Pressure needed for a given minimum direct gap in ZrCl4 (P2/c)

ZrCl4 (P2/c): the pressure that gives a minimum direct gap of 5.634 eV within 0.040 eV is sought. Each run uses GLLB-SC in GPAW 26.7.0. Geometry came from a prior r2SCAN+D3(BJ) relaxation. Runs are possible only at 0, 1.5, 3 and 6 GPa.

First run at 0 GPa gives 6.012 eV. Too high on the first run, which already used an extreme setting. The search can only continue on the opposite side. 1.5 GPa gives 5.713 eV.

The last step helped but fell short. Going on to 3 GPa gives 5.512 eV. 1.5 GPa and 3 GPa are adjacent settings whose results enclose 5.634 eV. Neither is within tolerance, so the search stops without a match. 1.5 GPa is nearer, at 5.713 eV. By linear interpolation the target would be reached at about 2.1 GPa.